Here the task is to find which pressure gives LiH (rock salt) an elastic constant C44 of 54 GPa, within 1 GPa, and PBEsol calculations in Quantum ESPRESSO do the work. Now, runs can be done at 0, 5, 10 and 20 GPa, but not at any other setting.

The first run is at 0 GPa, and it comes out at 48 GPa. An extreme setting was tried first, and its value is too low. The search therefore moves to the remaining side, starting with 10 GPa, which yields 59 GPa. Drawing a straight line through the last two points puts the target near 5.5 GPa, so we go to 5 GPa, the closest available setting, and get 54 GPa. This lands close enough to 54 GPa, so we are done after three runs.